### Finding the share of Mo replaced by W that gives ZrMoN2 (P-6m2) a target distance to the site's neighbours

Runs with r2SCAN in the unnamed plane-wave code are to find the share of Mo replaced by W at which the distance to the site's neighbours of ZrMoN2 (P-6m2) is 2.1033 Å, within 0.0020 Å. Only 0, 8.33, 12.5 and 25 % are available as settings.

Run 1, at 0 %, gives 2.1543 Å. Since the first run already sat at an end of the range and came out too high, the search can only move the other way. 12.5 % gives 2.0985 Å. Target between 0 % and 12.5 %, so a run at 8.33 %: 2.1035 Å. That meets the target of 2.1033 Å within tolerance after three runs. Search complete.

All runs above are tabulated here in order of execution.

| share replaced (%) | mean distance to neighbours (Å) |
|---|---|
| 0 | 2.1543 |
| 12.5 | 2.0985 |
| 8.33 | 2.1035 |